Among 13 crystals of space group Immm, we look for one with a mean nearest-neighbour distance of 1.92 Å, to within 0.04 Å. Each candidate is calculated in turn with MACE-MPA-0, using MACE. The mean atomic mass is already known for each candidate, as listed below.

| candidate | mean atomic mass (u) |
|---|---|
| ZrNb2CN2 | 53 |
| VPt2 | 147 |
| HfSi2SnO8 | 40 |
| HfTa2C3 | 96 |
| SnSiO4 | 35 |
| Cr3B4 | 28 |
| Ge2PbS3 | 75 |
| Li2PtO2 | 48 |
| Ge3SnO8 | 39 |
| BiSbS3 | 85 |
| In3Cu | 102 |
| CoNi2Si6 | 38 |
| Sr2CdPt2 | 136 |

In earlier results for crystals of space group Immm, the mean atomic mass and the mean nearest-neighbour distance mostly rise together: a higher mean atomic mass tends to come with a larger mean nearest-neighbour distance. This informs which candidate we take.

We start with Ge2PbS3, which gives 2.72 Å.

Since the value is too high, we pick a candidate with a lower mean atomic mass. That is Cr3B4, at 28 u, which yields 1.92 Å.

With this crystal the target of 1.92 Å is met, and the search ends after two runs.